The task is to pick, from 11 films with (110) faces, one with an electron affinity of 4.263 eV, allowing 0.070 eV either way. The electron affinity of each candidate is calculated with r2SCAN in GPAW, one at a time. Earlier calculations already give the mean nearest-neighbour distance of each candidate, as listed in the following table.

| candidate | crystal structure | film | mean nearest-neighbour distance (Å) |
|---|---|---|---|
| SrMgSe2(110) | P4/mmm | 14.8 Å | 2.84 |
| ZnS(110) | zinc blende | 9.5 Å | 2.28 |
| AlAs(110) | zinc blende | 16.1 Å | 2.44 |
| TiRhAs(110) | – | 8 Å, As at the surface | 2.47 |
| AlP(110) | zinc blende | 17.4 Å | 2.35 |
| GaAs(110) | zinc blende | 14.3 Å | 2.44 |
| TlCuSe2(110) | I-42d | 6.2 Å | 2.41 |
| BP(110) | zinc blende | 11.2 Å | 1.94 |
| BeS(110) | zinc blende | 5.2 Å | 2.05 |
| VCoSi(110) | half-Heusler | 11.4 Å | 2.28 |
| SrCaTe2(110) | P4/mmm | 16.2 Å | 3.23 |

Our choice was guided by earlier results for films with (110) faces, which show that those with a larger mean nearest-neighbour distance mostly have a smaller electron affinity.

The calculation for BP(110), the first candidate, gives 5.258 eV. That is too high. The next candidate should have a larger mean nearest-neighbour distance, so we choose TlCuSe2(110), with 2.41 Å, and obtain 4.746 eV. The last two results define a straight line, which meets the target at a mean nearest-neighbour distance of about 2.85 Å. Of the remaining candidates, SrMgSe2(110) with 2.84 Å is nearest to this, and it gives 3.030 eV. From a linear estimate based on the last two results, a mean nearest-neighbour distance of about 2.53 Å should reach the target. The best match left is TiRhAs(110), at 2.47 Å, which gives 3.992 eV. We need to bring the value up, so the next crystal should have a smaller mean nearest-neighbour distance. We pick AlAs(110) (2.44 Å) and get 4.228 eV. So this is the crystal that was sought, and the search ends at this point.